# Lattice parameter a of ZnSe (zinc blende) against pressure, aiming for a target value

For ZnSe (zinc blende), at which pressure does the lattice parameter a come to 5.597 Å within 0.002 Å? This is settled by PBEsol calculations in VASP 6.6.1. Worth bearing in mind that runs are limited to 0, 0.5, 1 and 1.5 GPa.

We begin at 0 GPa, which gives 5.638 Å. 1 GPa was chosen next because pressure usually shortens the lattice parameters and the last value was too high. It comes out at 5.611 Å.

On a straight line through the last two results, the target would lie at about 1.52 GPa. The nearest setting to hand is 1.5 GPa. It gives 5.598 Å. That is within the tolerance of the target, so the search stops here after three runs.